The search covers 13 crystals that contain rhenium. Target: a density of 6.54 g/cm³, within 0.50 g/cm³. Each run is one vdW-DF-C09 calculation in SIESTA for one candidate. Known in advance: the mean atomic mass of each candidate. Here it is:

| candidate | structure | mean atomic mass (u) |
|---|---|---|
| ReWMo2S8 | P-6m2 | 68 |
| ReMoSe2S2 | P3m1 | 84 |
| RhRe | P4/mmm | 145 |
| SrReO3 | P6_3mc | 64 |
| ReWSe2S2 | P3m1 | 99 |
| ReMo3S8 | Pmm2 | 61 |
| Ta2RuRe | Heusler | 162 |
| ReSnSe2S2 | P3m1 | 88 |
| ReWTeS3 | P2_1/m | 99 |
| ReSeS | P3m1 | 99 |
| Ti2ReWS8 | P-6m2 | 60 |
| TiReMo2S8 | Imm2 | 57 |
| Re2TeS3 | P3m1 | 99 |

For crystals that contain rhenium, a higher mean atomic mass mostly means a higher density. We use this to choose the next candidate. We start with ReMoSe2S2. The result is 7.55 g/cm³. Since the result is too high, we choose a crystal with a lower mean atomic mass. This is ReWMo2S8, at 68 u. Its result is 6.57 g/cm³. This crystal meets the target of 6.54 g/cm³. The search ends after two runs.